This search looked for the pressure that gave HfCd4SnO8 (P2/m) a band gap of 1.523 eV, within 0.008 eV. The band gap was calculated with r2SCAN, using VASP. Because runs were possible at 0, 2.5, 5 and 7.5 GPa only, the search was restricted to this set of settings.

The first run, at 2.5 GPa, gave 1.578 eV. The value was above the target. Since one run could not show the direction, a second run was made at 0 GPa, which gave 1.519 eV. This was within the tolerance of the target, so the search ended. By interpolating between the runs, I estimated that exactly 1.523 eV would be reached at about 0.17 GPa.